We search among 10 crystals with the rutile structure that contain oxygen for one with a density of 9.60 g/cm³ within 0.20 g/cm³, computing one candidate after the other with SCAN in VASP 6.6.1.

Each candidate comes with a known mean atomic mass, listed below.

| candidate | mean atomic mass (u) |
|---|---|
| IrO2 | 74.7 |
| HfO2 | 70.2 |
| NbO2 | 41.6 |
| MoO2 | 42.6 |
| GeO2 | 34.9 |
| RuO2 | 44.4 |
| SnO2 | 50.2 |
| PbO2 | 79.7 |
| SiO2 | 20.0 |
| WO2 | 71.9 |

Earlier results for crystals with the rutile structure that contain oxygen show that those with a higher mean atomic mass mostly have a higher density. We use this to guide the choice.

We start with SnO2, which gives 6.92 g/cm³. Too low, so we turn to a higher mean atomic mass and pick WO2 (71.9 u). The result is 10.94 g/cm³. Fitting a straight line to the last two results places the target at a mean atomic mass of about 64.7 u. HfO2, at 70.2 u, is the closest of those left, and its result is 9.49 g/cm³. This meets the target 9.60 g/cm³, so this crystal is the one we look for. The search ends after three runs.